At what biaxial strain in the (001) plane does Ti4Co4NiRu (P4/mmm) reach a volume per atom of 12.92 Å³, to within 0.03 Å³? Calculations with r2SCAN in VASP can settle this. The choice is limited to -1.5, -0.75, 0, +0.75 and +1.5 %, so any answer has to be one of those.

I started at +0.75 %, which gives 12.78 Å³. At this point the result is too low. The physics helps here: stretching a crystal usually gives it more volume. So +1.5 % is the sensible next step, and it returns 12.91 Å³. That is within the tolerance, so the search stops here.